This search goes through 8 crystals that contain niobium to find one whose volume per atom is 15.8 Å³, within 0.2 Å³. Candidates are run one at a time with PBEsol in VASP. The table below lists the mean atomic mass of each candidate, which is already known.

```
candidate,structure,mean atomic mass (u)
Nb4InC3,P6_3/mmc,65
NbFe,Cmmm,74
ZrNb3O8,P2/m,41
NbGe2B,P3m1,62
Zr2TiNb2N5,R-3m,49
TaNbRe2,C2/m,162
TiNbW2Si4,Pmm2,78
NbPtMo2,P4/mmm,120
```

For crystals that contain niobium, earlier results suggest that the volume per atom is mostly larger when the mean atomic mass is higher. The choice of candidates follows this trend.

1. Our first calculation, for ZrNb3O8, gives a volume per atom of 12.0 Å³.
2. The result is below the target. We move to a crystal with a higher mean atomic mass, NbPtMo2 at 120 u, and obtain 15.7 Å³.

The result for NbPtMo2, 15.7 Å³, lies within the tolerance, so we stop here. It took two runs to reach 15.8 Å³.